### Finding a wanted defect formation energy among point defects in crystals that contain indium

Here the question is which of 10 point defects in crystals that contain indium has a defect formation energy of 3.991 eV, within 0.300 eV. To answer it, I calculate the defect formation energy with PBEsol in VASP, one crystal at a time. From earlier calculations I already know the outward shift of the neighbours of each candidate:

```json
[
  {"candidate": "ScAlInN3", "crystal structure": "P3m1", "defect": "N vacancy (next to 3 Al and 3 Sc), cell of 23 atoms", "mean outward shift of neighbours (Å)": 0.05},
  {"candidate": "In4CuAg", "crystal structure": "I422", "defect": "Ag vacancy, cell of 23 atoms", "mean outward shift of neighbours (Å)": -0.10},
  {"candidate": "YSc3InN5", "crystal structure": "Cm", "defect": "Sc vacancy (site 2 of 3), cell of 29 atoms", "mean outward shift of neighbours (Å)": 0.18},
  {"candidate": "GaIn4As2P3", "crystal structure": "R3m", "defect": "P-on-As antisite (next to 4 In), cell of 30 atoms", "mean outward shift of neighbours (Å)": -0.06},
  {"candidate": "GaInSbAs", "crystal structure": "Pmm2", "defect": "Ga vacancy, cell of 31 atoms", "mean outward shift of neighbours (Å)": -0.35},
  {"candidate": "Al2GaInP4", "crystal structure": "R3m", "defect": "P vacancy (next to 1 Al and 3 In), cell of 31 atoms", "mean outward shift of neighbours (Å)": -0.21},
  {"candidate": "Al3InC3", "crystal structure": "P-6m2", "defect": "C vacancy (4-fold site), cell of 27 atoms", "mean outward shift of neighbours (Å)": 0.14},
  {"candidate": "ScAlIn2O6", "crystal structure": "R3", "defect": "In-on-Al antisite, cell of 40 atoms", "mean outward shift of neighbours (Å)": 0.17},
  {"candidate": "GaInN2", "crystal structure": "Cm", "defect": "Ga vacancy (site 1 of 3), cell of 35 atoms", "mean outward shift of neighbours (Å)": 0.28},
  {"candidate": "InPt5P", "crystal structure": "P4/mmm", "defect": "Pt vacancy (12-fold site), cell of 27 atoms", "mean outward shift of neighbours (Å)": -0.04}
]
```

I choose the next candidate using a trend from earlier results: in point defects in crystals that contain indium, a larger outward shift of the neighbours mostly comes with a higher defect formation energy.

I begin the search with the Ga vacancy in GaInN2 and obtain a defect formation energy of 7.419 eV. Too high, so the next candidate should have a smaller outward shift of the neighbours. I pick the N vacancy in ScAlInN3, with 0.05 Å, which gives 4.248 eV. This is the crystal I was looking for, so the search ends here.